Finding the share of Zn replaced by Hg at which MgZnO2 (P-4m2) reaches a given Young's modulus

At which share of Zn replaced by Hg does the Young's modulus of MgZnO2 (P-4m2) come to 116.75 GPa, to within 2.00 GPa? We answer this question with MACE-MPA-0 calculations in MACE. Calculations are available only at the following settings: 0, 33.3, 66.7 and 100 %.

Starting at 66.7 %, we obtain 83.02 GPa. The result lies below the target. To learn in which direction to move, we make a second run at 100 % and obtain 69.84 GPa.

Since the last step went the wrong way, we reverse direction and try 0 %. This gives 116.98 GPa. This value is close enough to 116.75 GPa, and the search is complete after three runs.

For reference, the table below lists every run described above, in the order in which it was made.

```
share replaced (%),Young's modulus (GPa)
66.7,83.02
100,69.84
0,116.98
```